Which of 12 crystals that contain hydrogen has a band gap of 4.5 eV, within 0.2 eV? The candidates were calculated one at a time with PBE+D3(BJ) in VASP 6.6.1 to answer this. Known from earlier work, the volume per atom of each candidate appears in the table below.

```
candidate         volume per atom (Å³)
HSe12 (C2)                        23.0
H2C3Br (P2_1/c)                   13.7
Na3HSe (Pm-3m)                    17.5
ZrHSe2 (P-3m1)                    17.2
SnH3 (ReO3 type)                  15.2
AsPH8C4S2O (P-1)                  11.3
BH12C3N (R3m)                      7.8
Sn8HSe8 (F-43m)                   24.9
TiHSe2 (P-3m1)                    15.1
H16CO7 (P1)                       11.3
H23C2NO10 (P1)                    10.8
Na3TeH (Pm-3m)                    20.0
```

Among crystals that contain hydrogen, a larger volume per atom has mostly gone along with a smaller band gap in earlier results, which served as a guide in this search. The first candidate is Na3TeH, whose band gap comes out as 2.9 eV. As the result falls short of the target, Na3HSe, with a smaller volume per atom of 17.5 Å³, is calculated next and gives 3.1 eV. Being too low, the result leads to H2C3Br, a candidate with a smaller volume per atom of 13.7 Å³. Its calculation gives 3.8 eV. From a straight line through the last two results, the target should lie at a volume per atom of about 9.9 Å³. Among the remaining crystals, H23C2NO10, at 10.8 Å³, is closest and gives 4.7 eV. This is the crystal the search was looking for, so no further candidates were examined.